## Adjustment of thickness of a film with (010) faces to meet a minimum direct gap specification for MgSiN2 (Pna2_1)

To find the thickness of a film with (010) faces that brings the minimum direct gap of MgSiN2 (Pna2_1) to 3.613 eV (within 0.010 eV), a series of LAK calculations was run in VASP. All geometries come from an earlier relaxation with PBE. Runs are available only at 6.5, 9.7, 13 and 16.2 Å.

First, at 13 Å: 3.694 eV. That is too high, and one run does not show which way to go. A second run at 6.5 Å gives 3.464 eV. Since the results at 6.5 Å and 13 Å bracket the target, the next run is at 9.7 Å, which lies between them. Result: 3.611 eV. Since this is within tolerance, the search ends after three runs.

Run log, in chronological order:

| thickness (Å) | minimum direct gap (eV) |
|---|---|
| 13 | 3.694 |
| 6.5 | 3.464 |
| 9.7 | 3.611 |